### Required biaxial strain in the (100) plane for a given volume per atom of Al3Ni2Cu (Pm)

I need the biaxial strain in the (100) plane at which Al3Ni2Cu (Pm) has a volume per atom of 13.10 Å³, with a tolerance of 0.01 Å³. To find it I ran MACE-MPA-0 calculations in MACE at several settings. Only the following settings can be run: -0.75, 0, +0.75 and +1.5 %.

The first run, at 0 %, gives 12.91 Å³.

Status: the value is too low. From physics, stretching a crystal usually gives it more volume. I therefore ran +0.75 % next, which returned 13.00 Å³.

A linear estimate from the last two points puts the target near +1.58 %. I ran the closest setting, +1.5 %, and got 13.10 Å³.

That is within tolerance, so I stopped there.